Ga2AsP (Pmn2_1): vary biaxial strain in the (001) plane until the in-plane stress is 1.15 GPa (tolerance 0.30 GPa). Calculated with PBEsol using the unnamed code. Runs are available only at -2, -1, +1 and +2 %.

Initial setting −2 %, result −2.74 GPa. Because more stretching needs more tensile stress, a value that is too low calls for a step toward −1 %. Run at −1 %: −1.33 GPa. From a linear fit to the last two runs, target near +0.8 %. Closest setting +1 % gives 1.22 GPa. That meets the tolerance. No further runs needed.

The runs so far are listed below in chronological order.

| strain (%) | in-plane stress (GPa) |
|---|---|
| −2 | −2.74 |
| −1 | −1.33 |
| 1 | 1.22 |